For KBr (rock salt), we search for the share of K replaced by Cs that brings the density to 3.79 g/cm³ within 0.05 g/cm³. Each run is a PET-OMAD-S calculation in UPET. The choice is limited to 0, 25, 50, 75 and 100 %. Runs at other settings are not possible.

We start at 0 % and obtain 2.81 g/cm³. Because the first run already sat at the end of the range and came out too low, every remaining setting lies on one side of it. We therefore continued with 50 % and obtained 3.30 g/cm³. The result moved toward the target without reaching it. Going further, to 75 %, gives 3.55 g/cm³. The last two points, joined by a straight line, suggest about 99 %. We take the nearest available setting, 100 %, which gives 3.81 g/cm³. This is within the tolerance, so the search ends here.

For reference, every run is collected in the following table in the order it was carried out.

```
share replaced (%)	density (g/cm³)
0	2.81
50	3.30
75	3.55
100	3.81
```